# Target volume per atom of Mg2Zn5O7 (Cm) via control of biaxial strain in the (001) plane

This search determines the biaxial strain in the (001) plane that brings the volume per atom of Mg2Zn5O7 (Cm) to 11.59 Å³, within 0.03 Å³. Calculations use rigid-ion Morse and are performed in LAMMPS 22 Jul 2025. Runs are available only at the following settings: -2.4, -1.2, 0, +1.2 and +2.4 %.

First run: setting 0 %, result 11.78 Å³.

As stretching a crystal usually gives it more volume, a value that is too high indicates on which side to continue. The next run uses -1.2 % and yields 11.64 Å³.

Moving further in the same direction, to -2.4 %, gives 11.51 Å³.

Result of the search: no suitable setting. The target value 11.59 Å³ lies between the results for the neighbouring settings -2.4 % and -1.2 %. Of these, -1.2 % is closer, at 11.64 Å³. Interpolating linearly between them places the target near -1.7 %.